Search among crystals of two elements for a target minimum direct gap

The aim is to find, among 10 crystals of two elements, one with a minimum direct gap of 1.7 eV, within 0.1 eV. Candidates are calculated one after the other with optB86b-vdW in VASP 6.6.1.

The table lists the volume per atom of every candidate, taken from earlier calculations.

\begin{tabular}{lrr}
\hline
candidate & structure & volume per atom (Å³) \\
\hline
PbO & Pmn2\_1 & 18.791 \\
HfSe2 & CdI2 type & 24.853 \\
Si5Sn & Imm2 & 22.430 \\
TiO2 & P6\_222 & 19.928 \\
TiO2 & I4\_1/amd & 11.485 \\
Mg3Sb2 & P-3m1 & 26.182 \\
WS2 & R3m & 17.976 \\
CdSe & zinc blende & 29.066 \\
BeS & zinc blende & 14.421 \\
InS & R3m & 26.466 \\
\hline
\end{tabular}

Previous results on crystals of two elements indicate that the minimum direct gap is mostly smaller when the volume per atom is larger. This trend directs the search. The search starts with HfSe2, which gives 1.4 eV. Since the value is below the target, the search moves to a smaller volume per atom. Si5Sn, at 22.430 Å³, yields 0.6 eV. The result for Si5Sn runs against the expected trend. The volume per atom does not fully determine the outcome. Further candidates follow. Since the value is below the target, the search moves to a smaller volume per atom. WS2, at 17.976 Å³, yields 1.9 eV. Linear estimate from the last two results: a volume per atom of about 18.661 Å³. The closest remaining candidate is PbO, at 18.791 Å³. Result: 1.8 eV. The crystal meets the criterion, so no further candidate is needed. Total: four runs.